To find a crystal among 13 crystals that contain magnesium with a minimum direct gap of 1.52 eV (within 0.10 eV), I calculated candidates one at a time using r2SCAN in GPAW. From earlier calculations, the volume per atom of each candidate is already known:

```
candidate,volume per atom (Å³)
MgZnPI (P3m1),28.58
Mg2AlAgSe4 (I-42m),25.50
BaMgAsF (P4/nmm),23.43
Mg3P2 (Pn-3m),21.53
MgS (rock salt),17.61
Mg2Pb (antifluorite),26.51
MgPb2TeSe2 (I4/mmm),28.33
MgSe (NiAs type),20.56
MgSn2O3 (P3m1),18.71
Mg4ZnO5 (I4/m),9.41
Li2MgGeSe4 (I-42m),24.14
SrMgSe2 (P4/mmm),26.41
MgPb2Se3 (P-3m1),26.43
```

The choice is guided by a trend seen in earlier results for crystals that contain magnesium: a larger volume per atom mostly goes with a smaller minimum direct gap.

A first run on MgPb2Se3 yields 0.95 eV. With the last result too low, Li2MgGeSe4 follows (volume per atom 24.14 Å³, which is smaller), and it gives 2.16 eV. Drawing a straight line through the last two points, the target sits near a volume per atom of 25.35 Å³. The closest remaining candidate is Mg2AlAgSe4 at 25.50 Å³, which gives 2.45 eV. Against expectation, Mg2AlAgSe4 lands further from the target, which shows that volume per atom isn't the only factor. To bring the value down, SrMgSe2 is next, as its volume per atom is larger (26.41 Å³). The result is 1.60 eV. It falls within the tolerance, so the crystal has been found.